For SrZrTiPbO6 (F-43m), the biaxial strain in the (001) plane is sought at which the minimum direct gap equals 2.412 eV to within 0.010 eV. The calculations employ PBE and were run in CP2K. Only the settings 0, +1.2, +2.4 and +3.6 % are open to calculation in the present work.

The initial run was made at +3.6 % and produced 2.223 eV. The starting setting was the most extreme one available. Its value fell short of the target. Settings on the far side do not exist, so the search moved the other way. With +1.2 %, the value is 2.337 eV. On a straight-line estimate through the last two results, the target lies at about -0.4 %. The next run was therefore made at 0 %, the nearest possible setting, and gave 2.415 eV. The result is within the tolerance, so no further runs are required.